### Identifying, among crystals of space group P3m1, a crystal of given minimum direct gap

Which of 12 crystals of space group P3m1 has a minimum direct gap of 1.81 eV, within 0.20 eV, is determined by calculating the minimum direct gap of one candidate at a time with TPSS in VASP 6.6.1. The crystal structures had been relaxed beforehand with r2SCAN. The candidates and their known mean atomic mass are listed below.

```
candidate   mean atomic mass (u)
ScIn5N6                     58.6
TiSi2C3                     23.3
Al3P2N                      26.2
TiSi3C4                     22.5
Si11Ge                      31.8
Mg4TiSiO8                   21.5
ScAl5N6                     22.0
Mg4SiGeO8                   23.3
ZnSn3S4                     68.7
Zn4TeSeS2                   66.5
ZrSiC2                      35.8
GeSn2Te2Se                 107.4
```

Within crystals of space group P3m1, earlier results associate a higher mean atomic mass mostly with a smaller minimum direct gap, which guides the choice.

TiSi2C3 is calculated first. Its minimum direct gap is 1.24 eV. This is below the target, so a crystal with a lower mean atomic mass is taken next: Mg4TiSiO8, with a mean atomic mass of 21.5 u. It gives 4.76 eV. With the value too high, the next choice is TiSi3C4, whose mean atomic mass of 22.5 u is higher. The calculation gives 1.35 eV. The result is too low. The next candidate therefore has a lower mean atomic mass: ScAl5N6, at 22.0 u, which gives 3.05 eV. With a target of 1.81 eV, the search yields no match after four runs. The results and the guiding rule indicate a mean atomic mass between 22.0 u and 22.5 u for the wanted crystal, but the untried candidates all lie outside this interval. The result nearest to it was that of TiSi3C4, 1.35 eV.